# Searching crystals of space group R-3m for a target mean nearest-neighbour distance

The aim is to find, among 12 crystals of space group R-3m, one with a mean nearest-neighbour distance of 2.6686 Å to within 0.0300 Å. Each candidate was calculated in turn with LDA in SIESTA. Each candidate's mean atomic mass, already known, is given below.

| candidate | mean atomic mass (u) |
|---|---|
| Pd3Pb2S2 | 113.97 |
| Sc2Te3 | 94.54 |
| GeP | 51.80 |
| MnBi2Te4 | 140.47 |
| In2Ni3S2 | 67.12 |
| Zr3TiN4 | 47.20 |
| CoNiO2 | 37.41 |
| CsCd4P3 | 84.43 |
| HgPb3S4 | 118.80 |
| In2Te3 | 122.49 |
| PbSnS2 | 97.51 |
| Al4CoNiRu2 | 53.46 |

Among earlier results for crystals of space group R-3m, those with a higher mean atomic mass mostly have a larger mean nearest-neighbour distance, which guides the choice here.

1. The search starts with HgPb3S4, giving 2.8584 Å.
2. The value is too high, so the next candidate, Sc2Te3, has a lower mean atomic mass (94.54 u). It yields 2.8282 Å.
3. Above the target, hence a lower mean atomic mass: In2Ni3S2, with 67.12 u, gives 2.2922 Å.
4. A straight line through the last two results puts the target at a mean atomic mass of about 86.38 u. Of those left, CsCd4P3 comes nearest (84.43 u), and it gives 2.6731 Å.

This is the crystal sought, so the search ends here.